The question is which of 13 crystals that contain gallium has a band gap of 2.157 eV, within 0.200 eV. I calculate the band gap with HSE06 in VASP, one candidate at a time. The crystal structures were relaxed beforehand with r2SCAN. The mean atomic mass of each candidate is known in advance, as listed here.

```
candidate           mean atomic mass (u)
AlGa2As3 (I-4m2)                      65
AlGaInP3 (P3m1)                       51
AlGaIn2P4 (P-42m)                     56
Al2GaSbAs2 (I-4m2)                    66
ScAl2GaO6 (P-3m1)                     26
GaIn3As4 (Pmm2)                       89
GaAgSiSe4 (I-4)                       75
Ga2CuAsS2 (I-4m2)                     57
ScGaSiGeO7 (P1)                       30
AlGa5As2N4 (P3m1)                     48
GaInAs2 (Imma)                        84
Al2GaSb2P (Cm)                        66
ScGaIn2O6 (P-6m2)                     44
```

Earlier results for crystals that contain gallium show that those with a higher mean atomic mass mostly have a smaller band gap. This relation guides the choice among the candidates.

The first calculation, for Al2GaSbAs2, gives a band gap of 1.703 eV. The value lies below the target, which points to a lower mean atomic mass. The next candidate is AlGa2As3, with 65 u, and it yields 1.774 eV. That is too low, so the next candidate should have a lower mean atomic mass. I chose AlGaIn2P4, whose mean atomic mass is 56 u. It gives 2.072 eV. That is within tolerance of the target, so this is the crystal the search was for.